## Finding a crystal with a set mean nearest-neighbour distance among crystals of four elements

Which of 15 crystals of four elements has a mean nearest-neighbour distance of 2.8237 Å, within 0.0300 Å? The mean nearest-neighbour distance is calculated with PBE in VASP 6.6.1, one candidate at a time.

The mean atomic mass of each candidate is already known:

| candidate | structure | mean atomic mass (u) |
|---|---|---|
| Hf4Al2CN | P-3m1 | 99.2 |
| LaLu3Cl4O4 | I4mm | 72.5 |
| Cd2Co3Cu3N2 | P-4m2 | 62.0 |
| Ba2SnPbO6 | Fm-3m | 69.7 |
| Co2NiPdAs2 | P-62m | 72.1 |
| NbWSiC | P4/mmm | 79.2 |
| La2AlGaO6 | P4/mmm | 47.1 |
| Y2MgAg2Sn | P3m1 | 89.4 |
| LuTiSO2 | P4/mmm | 57.4 |
| Si2Ge2SnC | Cm | 55.4 |
| Cd3TeSeS | Cm | 96.0 |
| Al2GaInSb4 | I-42m | 90.7 |
| Ti2FeSnC | P4/mmm | 56.5 |
| MnRhBiAs | P3m1 | 110.4 |
| Sc2GeSnTe5 | Cm | 102.1 |

The mean atomic mass serves as a guide here, since earlier results for crystals of four elements show that a higher mean atomic mass mostly comes with a larger mean nearest-neighbour distance.

The calculation for Si2Ge2SnC, the first candidate, yields 2.1515 Å.

The value falls short of the target, so the next candidate has a higher mean atomic mass. Sc2GeSnTe5, at 102.1 u, gives 2.8863 Å.

A straight line through the last two results puts the target at a mean atomic mass of about 98.1 u. Nearest among the rest is Hf4Al2CN (99.2 u), which gives 2.4303 Å.

The search for the target of 2.8237 Å ends without a result. Based on the results and the guiding rule, the mean atomic mass should be between 99.2 u and 102.1 u. None of the untried candidates has a value there. The best result was 2.8863 Å, for Sc2GeSnTe5.